Pressure as a route to a target effective hole mass in S (P3_221)

At which pressure does the effective hole mass of S (P3_221) reach 0.50 mₑ, within 0.02 mₑ? Calculations with revPBE+D3 in SIESTA 5.4.2 answer this. A run can be set up at 0, 1.5, 3 and 4.5 GPa, but not at any other setting.

Starting at 0 GPa, the calculation gives 0.81 mₑ. An end setting was tried first, and the value it gave lies above the target. The remaining candidates are therefore all on one side. 1.5 GPa is next and yields 0.63 mₑ.

A linear estimate from the last two runs points to about 2.6 GPa. The closest setting on offer is 3 GPa. It gives 0.49 mₑ. That meets the target within the tolerance, so the search finishes with three runs.